At which biaxial strain in the (010) plane does the minimum direct gap of Bi2Se3 (Pnma) reach 0.85 eV, within 0.01 eV? This section answers the question with PBE+D3(BJ) calculations in VASP. The set of allowed settings is limited to -2.4, -1.6, -0.8 and 0 %.

At −0.8 %, the first run gives a value of 0.88 eV. The value is above the target. With only one run, the direction is not yet known, so we try −1.6 % next, which gives 0.86 eV. With this result close enough to 0.85 eV, the search ends after two runs.